For 10 crystals of space group P6_3/mmc, the bulk modulus is not yet known. The crystal that reaches 158 GPa, within 4 GPa, is located by calculating the candidates successively with PBE in CP2K.

Previous calculations have established the mean nearest-neighbour distance of all candidates. The values are collected in the table that follows.

| candidate | mean nearest-neighbour distance (Å) |
|---|---|
| LaLuO3 | 2.24 |
| Cu | 2.58 |
| YP | 2.77 |
| ScN | 2.15 |
| HfC | 2.20 |
| Hf2SN2 | 2.25 |
| AlN | 1.91 |
| C | 1.54 |
| LaMoGe3 | 2.73 |
| Ti2AlN | 2.27 |

The choice follows a trend seen in earlier results for crystals of space group P6_3/mmc, in which a larger mean nearest-neighbour distance mostly goes with a lower bulk modulus. The first candidate is Hf2SN2, for which the bulk modulus comes out as 171 GPa. As the result exceeds the target, the next candidate should have a larger mean nearest-neighbour distance. Ti2AlN, with 2.27 Å, gives 156 GPa. Since this result is within the tolerance, the crystal in question is the one looked for.